### Tuning the in-plane stress of In4SeS3 (P1) by biaxial strain in the (001) plane

Calculations with PBE+D3(BJ) in VASP 6.6.1 were used to locate the biaxial strain in the (001) plane at which the in-plane stress of In4SeS3 (P1) came to -0.51 GPa, within 0.09 GPa. Only the settings -1.5, -0.75, +0.75 and +1.5 % were available for the calculations.

The starting point was -1.5 %, with a result of -0.92 GPa. Because more stretching needs more tensile stress and the last result was too low, the search proceeded to +0.75 %. This run gave 0.45 GPa. A straight line through the last two runs reached the target at about -0.83 %. The nearest available setting, -0.75 %, gave -0.46 GPa. This met the target of -0.51 GPa within the tolerance, completing the search after three runs.